# Searching among crystals of three elements for a given mean nearest-neighbour distance

The task is to find, among 10 crystals of three elements, a crystal whose mean nearest-neighbour distance is 2.5186 Å within 0.0400 Å. Each candidate is calculated in turn with r2SCAN+rVV10, using the unnamed code. The known mean atomic masses of the candidates are these.

| candidate | structure | mean atomic mass (u) |
|---|---|---|
| ZrSiO4 | I4_1/a | 30.55 |
| Al2Ge2O5 | P-3m1 | 31.02 |
| NbSi2C3 | P3m1 | 30.85 |
| AlCuPd2 | P4/mmm | 75.84 |
| VSiGe | F222 | 50.55 |
| Na2MoO4 | spinel | 29.42 |
| ReMo3Te8 | Pmm2 | 124.57 |
| SnSiO4 | P6_3mc | 35.13 |
| ZrSiGe | F222 | 63.98 |
| PtSnSe4 | Imma | 104.95 |

Among crystals of three elements, a higher mean atomic mass has mostly gone with a larger mean nearest-neighbour distance in earlier results, and this guides which candidate to try.

Starting with SnSiO4, the calculation gives 1.6555 Å. To bring the value up, we move to PtSnSe4, whose mean atomic mass of 104.95 u is higher. Its result is 2.5481 Å. This is the crystal we were looking for, so the search ends here.